The question is which of 8 crystals of the CsCl type reaches an elastic constant C11 of 54.4 GPa, within 10.0 GPa. Each candidate is calculated in turn, with PET-OMAD-S in UPET 0.3.1.

The candidates and their mean nearest-neighbour distance, as known from earlier calculations, are as follows.

| candidate | mean nearest-neighbour distance (Å) |
|---|---|
| CaTl | 3.31 |
| RuSi | 2.52 |
| TiOs | 2.65 |
| LaAg | 3.26 |
| YCd | 3.19 |
| AlCu | 2.56 |
| ZnAu | 2.71 |
| LiPb | 3.04 |

Earlier results for crystals of the CsCl type show a trend. Those with a larger mean nearest-neighbour distance mostly have a lower elastic constant C11. This guides the choice of candidates. Run 1 is for YCd. It gives 72.8 GPa. Too high. So the next candidate has a larger mean nearest-neighbour distance. This is LaAg, at 3.26 Å. Result: 59.0 GPa. This crystal is the one sought. The search ends.